## Data on films that contain aluminium: selection by band gap

Which of 10 films that contain aluminium has a band gap of 1.96 eV, within 0.10 eV? The band gap is calculated for one candidate at a time, with r2SCAN in the unnamed code. Earlier calculations provide the mean nearest-neighbour distance of every candidate. The values are shown below.

| candidate | crystal structure | film | mean nearest-neighbour distance (Å) |
|---|---|---|---|
| AlGaInAs3(10-10) | P6_3mc | 7.1 Å | 2.457 |
| AlAgHg2S4(100) | I-42m | 5.8 Å | 2.305 |
| Al3Fe4(101) | I4/mmm | 8.7 Å | 2.471 |
| AlGa2InSb4(11-20) | R3m | 4.4 Å | 2.635 |
| K2NaAlF6(110) | Fm-3m | 5.7 Å | 2.001 |
| Al3Ni2(11-20) | P-3m1 | 4.0 Å | 2.400 |
| AlPd8(001) | – | 8 Å, Al at the surface | 2.635 |
| Al2In3As5(11-20) | R3m | 8.4 Å | 2.527 |
| AlInSbAs(11-20) | P3m1 | 8.6 Å | 2.537 |
| Al2Ga3InSb6(10-10) | P31m | 13.1 Å | 2.658 |

In the earlier results for films that contain aluminium, the band gap was mostly smaller for crystals whose mean nearest-neighbour distance is larger. This trend guided the order in which candidates were examined.

The search begins with Al3Fe4(101), which gives 0.00 eV.

A crystal with a smaller mean nearest-neighbour distance is required, as the last value is too low. K2NaAlF6(110), whose mean nearest-neighbour distance is 2.001 Å, yields 6.33 eV.

A straight line through the last two results puts the target at a mean nearest-neighbour distance of about 2.325 Å. Of the remaining candidates, AlAgHg2S4(100) comes closest with 2.305 Å, and it gives 2.38 eV.

The straight line through the two latest results indicates a mean nearest-neighbour distance of about 2.337 Å. Among those left, Al3Ni2(11-20), at 2.400 Å, is nearest. It yields 0.00 eV.

The search is concluded without a match. From the results obtained and the rule used to guide the search, the wanted crystal is expected to have a mean nearest-neighbour distance between 2.305 Å and 2.400 Å, but none of the untried candidates falls within this interval. The closest value found was that of AlAgHg2S4(100), 2.38 eV.